**Using the biaxial strain in the (001) plane to bring the density of Ni2PtRuSi4 (Pm) to a wanted value**

For Ni2PtRuSi4 (Pm), we look for the biaxial strain in the (001) plane at which the density comes to 8.24 g/cm³, allowing a deviation of 0.01 g/cm³. Each run uses PET-OMAD-S in UPET. Calculations are available only at the following settings: -0.8, 0, +0.8 and +1.6 %.

The first run, at 0 %, gives 8.36 g/cm³.

Recall that stretching a crystal usually lowers its density. The value so far being too high, the next run takes +1.6 %, and the result is 8.24 g/cm³. This is within the tolerance, so the search ends.